Screening crystals of space group R-3m by longitudinal speed of sound

Among 10 crystals of space group R-3m, we look for one with a longitudinal speed of sound of 7.7 km/s, within 0.2 km/s. The longitudinal speed of sound is calculated for one candidate at a time with PET-OMAD-S in UPET.

The following table shows the mean atomic mass of each candidate, a property available before the search begins.

```
candidate   mean atomic mass (u)
Sb4C3                      74.72
Ta2AlB6                    50.42
ZrTi4N5                    35.27
SrNiF6                     32.54
RbLuSe2                   104.59
KYS2                       48.03
Mg3ZnGe2O8                 29.40
AlCuO2                     30.63
Li3Al2                     14.96
KYSe2                      71.49
```

For crystals of space group R-3m, earlier results suggest a useful rule: where the mean atomic mass is higher, the longitudinal speed of sound is mostly lower. This helps decide which candidate to try.

1. The first candidate is AlCuO2, whose longitudinal speed of sound comes out at 7.4 km/s.
2. Since the value falls short, the search moves to Mg3ZnGe2O8, whose mean atomic mass of 29.40 u is lower. It gives 7.8 km/s.

This is close enough to the target of 7.7 km/s, so this crystal is the one the search was looking for, found after two runs.